The search covers 10 crystals with the wurtzite structure, and ends when a candidate with a maximum zone-centre phonon frequency without LO shift of 336.75 cm⁻¹, within 7.00 cm⁻¹, is found. Each PET-OMAD-S calculation is done in UPET.

The bulk modulus of each candidate, known from earlier calculations, is listed below.

| candidate | bulk modulus (GPa) |
|---|---|
| ZnSe | 64.19 |
| CdTe | 40.51 |
| GaP | 77.15 |
| ZnTe | 48.28 |
| ZnO | 142.60 |
| GaSb | 47.69 |
| GeSn | 47.44 |
| ZnS | 75.39 |
| MgTe | 36.25 |
| CuBr | 53.62 |

Candidates are picked using a trend seen in earlier results for crystals with the wurtzite structure, where a higher bulk modulus mostly goes with a higher maximum zone-centre phonon frequency without LO shift.

1. CdTe is tried first and gives 144.54 cm⁻¹.
2. Too low, so ZnS is chosen next for its higher bulk modulus of 75.39 GPa. Its result is 337.11 cm⁻¹.

This is the crystal being sought, so the search ends here.